In search of the right pressure: the volume per atom of Ti3V2N5 (R-3m)

Using r2SCAN in VASP, I looked for the pressure at which the volume per atom of Ti3V2N5 (R-3m) equals 8.757 Å³ to within 0.030 Å³. The settings available to me were limited to 0, 5, 10, 15 and 20 GPa.

I started at 0 GPa and got 9.167 Å³. So far the value was too high. It is well established that pressure lowers the volume per atom, so the next setting to try was 10 GPa, and it gave 8.893 Å³. Fitting a straight line to the last two runs points to about 15.0 GPa. The nearest setting, 15 GPa, gives 8.770 Å³. That result lies within the tolerance, so three runs were all it took.